### Setting the in-plane stress of Rb6Br5Cl (C2/m) by biaxial strain in the (100) plane

We want the biaxial strain in the (100) plane at which Rb6Br5Cl (C2/m) has an in-plane stress of −0.158 GPa, give or take 0.040 GPa. I used PBEsol in VASP 6.6.1 to find it. The settings available to me are -1, -0.5, +0.5 and +1 %, and nothing in between.

I started at +1 %. That gives 0.333 GPa.

Right now the value is too high. Since more stretching needs more tensile stress, I moved to −0.5 %. The value there is −0.183 GPa. That result meets the target within the tolerance. No further runs are needed.